The task is to find, among 14 crystals that contain antimony, one whose density of states near the Fermi level is 0.41 states/eV per atom to within 0.01 states/eV per atom. Each candidate is calculated in turn with TPSS in VASP 6.6.1. The crystal structures used here had been relaxed beforehand with PBEsol.

For each candidate, the mean atomic mass is known in advance. It is listed here.

| candidate | mean atomic mass (u) |
|---|---|
| GaInSbN (Pmm2) | 80.08 |
| CdSnSbCl (Amm2) | 97.08 |
| CrSb2 (Pnnm) | 98.51 |
| CaZn2Sb2 (P-3m1) | 82.87 |
| GeSnSbCl (Amm2) | 87.14 |
| MnNiSb (half-Heusler) | 78.46 |
| Mg2CdCu3Sb4 (P-42m) | 83.87 |
| AlSbSe2O2 (Cmmm) | 56.45 |
| GaInSbN (R3m) | 80.08 |
| CuSbSe2 (P3m1) | 85.81 |
| WSb2 (Pnnm) | 142.45 |
| CoSbO3 (P4mm) | 45.74 |
| GeSb2Te2Se2 (R-3m) | 104.18 |
| SnPbSbCl (Amm2) | 120.78 |

Earlier calculations on crystals that contain antimony show that the density of states near the Fermi level mostly increases with the mean atomic mass. This rule, which we apply only to crystals that contain antimony, guides the choice. A calculation for AlSbSe2O2 comes first and yields 0.35 states/eV per atom. We are below the target, so we move to MnNiSb, with a higher mean atomic mass of 78.46 u. Its result is 0.24 states/eV per atom. Contrary to the rule of thumb, MnNiSb takes us further from the target. Other factors besides the mean atomic mass must play a role, and we carry on. Since the value is too low, we look for a higher mean atomic mass. GeSb2Te2Se2, at 104.18 u, gives 0.44 states/eV per atom. The linear estimate from the last two results is a mean atomic mass of about 100.32 u. We take CrSb2, whose mean atomic mass of 98.51 u is nearest, and obtain 0.52 states/eV per atom. The result for CrSb2 moved away from the target, against the rule of thumb. So the mean atomic mass is not all that counts, and we continue. Since the value is too high, we look for a lower mean atomic mass. Mg2CdCu3Sb4, at 83.87 u, gives 0.40 states/eV per atom. Since this crystal meets the target, the search is finished after five runs.